The aim is to find the biaxial strain in its plane at which the film height of WMoTe4 (single layer) reaches 4.191 Å, within 0.006 Å. Calculations with PET-OMat-S in UPET are used to answer this. Calculations are available only at the settings -1, 0, +1 and +2 %.

Starting at 0 %, the calculation produces 4.181 Å. A second point is needed, as the value is too low but one run cannot show which way to go. At -1 %, the result is 4.209 Å. No setting satisfies the tolerance in this case. The results for -1 % and 0 %, which are neighbours among the available settings, bracket the target of 4.191 Å without either coming close enough. The best of them is 0 %, with 4.181 Å. On a straight line between the two results, the target corresponds to about -0.4 %.